## Crystals that contain cadmium: selection by shear modulus

Goal: among 12 crystals that contain cadmium, find one with a shear modulus of 10 GPa, within 1 GPa. Shear modulus is calculated one candidate at a time with PBE in Quantum ESPRESSO 7.5.

Formation energy of the candidates, from earlier calculations:

```
candidate   structure  formation energy (eV/atom)
BeCdSeS          P3m1                      −0.579
ZnCdO2          P-4m2                      −1.173
Li3Cd      Cu3Au type                      −0.171
CdS          wurtzite                      −0.645
Ba3CdO4         Pm-3m                      −2.020
CaZnCdS3         P3m1                      −1.056
MgZn4CdO6          Cm                      −1.534
BeCd2SeS2        P3m1                      −0.652
MgZn2CdO4        P3m1                      −1.581
AlInCdTe4         I-4                      −0.425
MnCdS2         Pmn2_1                      −0.601
Sr3CdF8         Pm-3m                      −3.482
```

Guide for the selection: in earlier results for crystals that contain cadmium, formation energies and shear moduli mostly move in opposite directions.

Ba3CdO4 is run first and gives 33 GPa. Result too high. Next candidate Li3Cd, formation energy −0.171 eV/atom, higher than before. Result 10 GPa. Target met. This crystal ends the search after two runs.